Progress on adjusting pressure to bring the band gap of ZnS (wurtzite) to a target value

At which pressure does ZnS (wurtzite) reach a band gap of 2.369 eV, within 0.020 eV? We settle this with PBE calculations done in Quantum ESPRESSO. The setup allows runs at 0, 2.5, 5 and 7.5 GPa only, and nothing in between.

The search begins at 0 GPa, with a result of 2.084 eV. The first run already used the setting at the end of the range, and its value came out too low. Only settings on one side remain, so the next run used 2.5 GPa, which gave 2.229 eV. Taking a straight line through the last two runs, we expect the target near 4.9 GPa. The run at 5 GPa, the nearest setting available, gives 2.357 eV. That result falls inside the tolerance, and the search ends after three runs.